The aim is a lattice parameter c of 4.961 Å for MoP2 (Cmc2_1), within 0.007 Å. The share of Mo replaced by Ag required is searched for with HISS in the unnamed code. No settings other than 0, 8.33, 12.5 and 25 % were considered in the runs.

A first run at 8.33 % gives 4.979 Å. The value is too high. Since one run does not show which way to go, a second run is made at 12.5 %, giving 4.994 Å.

From the last two runs, a straight line suggests about 3.3 %. The closest setting available is 0 %, which yields 4.946 Å. No available setting gives a value within the tolerance. The target of 4.961 Å lies between the results for 0 % and 8.33 %, which are neighbours. Of these, 0 % is closer, at 4.946 Å, and a linear estimate places the target at about 3.8 %.